Using MACE-MPA-0 in MACE, we search for the biaxial strain in the (110) plane that brings the density of Al2NiCu (P4/mmm) to 5.978 g/cm³, accepting any result within 0.020 g/cm³. The available settings are -4.5, -3, -1.5 and 0 %, and any answer must come from this list.

A first run at 0 % yields 5.858 g/cm³.

Our current value was too low. Physics helps here: stretching a crystal usually lowers its density. That fixes the side of the next setting, -1.5 %, and the run there gave 5.966 g/cm³. This lies close enough to the target value of 5.978 g/cm³, so no further runs are needed.